Search over biaxial strain in the (110) plane for WO3 (ReO3 type). Target maximum zone-centre phonon frequency without LO shift: 691.09 cm⁻¹ within 7.00 cm⁻¹. Each run is a PBE calculation in VASP. Calculations can be done for -3, -2, -1 and 0 % and for no other settings.

First setting 0 %. The value comes out as 560.52 cm⁻¹. An extreme setting was used for the first run. The value it gave was too low. The search can only move one way from there. -2 % came next. It gave 643.16 cm⁻¹. The last two points on a straight line give about -3.2 % for the target. The run goes to -3 %, the nearest option, and gives 692.02 cm⁻¹. The value is within the tolerance. The target was 691.09 cm⁻¹. Runs made: three runs.